**Which biaxial strain in the (0001) plane brings the volume per atom of SnS2 (CdI2 type) to a set value**

The question is which biaxial strain in the (0001) plane gives SnS2 (CdI2 type) a volume per atom of 21.937 Å³, to within 0.060 Å³, and it is answered by PBE+D3(BJ) calculations in ABINIT. Here the available settings are -3, -2, -1 and 0 %, and results exist for no others.

At -2 %, the first run gives a value of 22.040 Å³. The result up to now is too high. It is known that stretching a crystal usually gives it more volume, so the setting should be changed in that sense, and we therefore try -3 %, obtaining 21.757 Å³. The search therefore stops without success. The results for -3 % and -2 %, two neighbouring settings, enclose 21.937 Å³, but neither is within the tolerance. We report -2 % as the closest, with 22.040 Å³, and note that a straight line between the two results reaches the target at about -2.4 %.